## Selecting from crystals of the Cu3Au type that contain gold by longitudinal speed of sound

Which of 8 crystals of the Cu3Au type that contain gold has a longitudinal speed of sound of 3.60 km/s, within 0.07 km/s? To answer this, we calculate the longitudinal speed of sound with PBEsol in VASP 6.6.1, one candidate at a time. The following table shows the mean nearest-neighbour distance of the candidates, as found in earlier calculations.

```
candidate  mean nearest-neighbour distance (Å)
AuRh3                                     2.73
Co3Au                                     2.58
CdAu3                                     2.92
CuAu3                                     2.81
MnAu3                                     2.86
Cu3Au                                     2.63
AuPd3                                     2.78
ZnAu3                                     2.84
```

Among crystals of the Cu3Au type that contain gold, earlier results show a general pattern: where the mean nearest-neighbour distance is larger, the longitudinal speed of sound is mostly lower. This helps guide the search. For the first candidate, MnAu3, the longitudinal speed of sound is 3.42 km/s. That is too low, so the next candidate should have a smaller mean nearest-neighbour distance: CuAu3, at 2.81 Å. It gives 3.58 km/s. Since the result lies within the tolerance of the target, this is the crystal we were searching for.